The aim is to find which of 8 antimony-doped crystals has a change in volume per atom of 1.0 %, within 0.2 %. The change in volume per atom is calculated for one candidate at a time with PET-OMAD-S in UPET. Earlier calculations provide the distance to the site's neighbours of each candidate, as listed below.

```
candidate	crystal structure	defect	mean distance to neighbours (Å)
Sc5Pb3	P6_3/mcm	Sb-doped, cell of 32 atoms	3.1359
SiC	P3m1	Sb-doped, cell of 40 atoms	2.0540
Al2Ga2AsPN2	P2	Sb-doped, cell of 32 atoms	2.5238
KBi2	cubic Laves	Sb-doped, cell of 24 atoms	3.3031
Ga4AsP3	P-43m	Sb-doped, cell of 32 atoms	2.5581
CoNi3Si8	I4/mmm	Sb-doped, cell of 24 atoms	2.4406
Ta4As3P	C2	Sb-doped, cell of 32 atoms	2.6997
NiPdSi	P-62m	Sb-doped, cell of 27 atoms	2.4967
```

Earlier results for antimony-doped crystals show that those with a larger distance to the site's neighbours mostly have a smaller change in volume per atom. This was used to guide the choice of the next candidate.

Sb-doped CoNi3Si8 is calculated first, with a result of 4.1 %. The value lies above the target. The next candidate, Sb-doped Sc5Pb3, has a larger distance to the site's neighbours of 3.1359 Å and gives −0.6 %. This is too low, so a crystal with a smaller distance to the site's neighbours is next: Sb-doped Ta4As3P, whose distance to the site's neighbours is 2.6997 Å. It gives 1.4 %. The search ends here without a match. After three runs, the results and the search rule place the distance to the site's neighbours of the wanted crystal between 2.6997 Å and 3.1359 Å, but no remaining candidate falls in that interval. Sb-doped Ta4As3P came closest at 1.4 %.